Biaxial strain in the (001) plane required for a chosen in-plane stress in Ti2Pd (I4/mmm)

Target: an in-plane stress of -1.115 GPa for Ti2Pd (I4/mmm), to within 0.200 GPa, by varying the biaxial strain in the (001) plane. Calculations were done with MACE-MPA-0 in MACE 0.3.16. The settings open to us are limited to -1.5, -0.75, +0.75 and +1.5 %.

The run at +1.5 % comes out at 2.248 GPa. The current value is too high. As more stretching needs more tensile stress, +0.75 % is the sensible next step, and it gives 1.127 GPa. Linearly, the target should lie near -0.75 %. The closest setting available is -0.75 %, and it gives -1.082 GPa. That is within the tolerance of the target, so the search stops here.